Target surface energy for TaSi2 (P6_222): search over thickness of a film with (0001) faces

Calculations with PBEsol in Quantum ESPRESSO 7.5 are used to determine the thickness of a film with (0001) faces at which the surface energy of TaSi2 (P6_222) equals 2.606 J/m², within 0.004 J/m². Runs can be performed at 4.4, 6.6, 8.7 and 10.9 Å, and at no other setting.

A first calculation at 4.4 Å gives 2.427 J/m². The first run used the extreme setting at one end of the available range, and its value was already too low. Only settings on one side of it could therefore raise the value, and the next run used 6.6 Å, which gave 2.604 J/m². The result agrees with the target of 2.606 J/m² within the tolerance, so no further runs were made.